### SiO2 (rutile): finding the biaxial strain in the (110) plane that gives a wanted density

The aim here is to find the biaxial strain in the (110) plane at which SiO2 (rutile) has a density of 4.159 g/cm³, to within 0.010 g/cm³. The runs were done with PBEsol in VASP 6.6.1. Calculations are available only at the following settings: 0, +1, +2 and +3 %.

A first calculation at 0 % yields 4.228 g/cm³. The value so far is too high. Since stretching a crystal usually lowers its density, the next setting to try is +1 %, which gives 4.157 g/cm³.

The search is finished: the result lies within the tolerance, reached in two runs. By interpolation between the runs, the value would equal 4.159 g/cm³ at roughly +0.97 %.